# ZrTiVN3 (P3m1): setting the volume per atom by biaxial strain in the (0001) plane

This entry tracks a search over biaxial strain in the (0001) plane for ZrTiVN3 (P3m1). The target is a volume per atom of 10.269 Å³ within 0.010 Å³, and each run uses PET-OMat-S in UPET. Runs can be done at 0, +0.8, +1.6 and +2.4 % only.

A first run is made at 0 % and gives 10.190 Å³.

Because stretching a crystal usually gives it more volume, a value that is too low means stepping toward +1.6 %. Result: 10.358 Å³.

From the last two runs, a linear estimate gives roughly +0.75 %. The closest setting that can be run is +0.8 %, and it yields 10.269 Å³.

That is within tolerance, so the search stops here.